At which pressure does the maximum zone-centre phonon frequency without LO shift of NbAlRu2 (Heusler) come to 318.73 cm⁻¹, within 1.00 cm⁻¹? Calculations with PET-OMAD-S in UPET 0.3.1 answer this. The data set covers 0, 3, 6, 9 and 12 GPa and no intermediate settings.

The search opens with a run at 9 GPa, which gives 325.82 cm⁻¹. One run cannot show the direction, and this one came out too high. The next run, at 6 GPa, gives 319.19 cm⁻¹. This is within the tolerance, so the search ends here.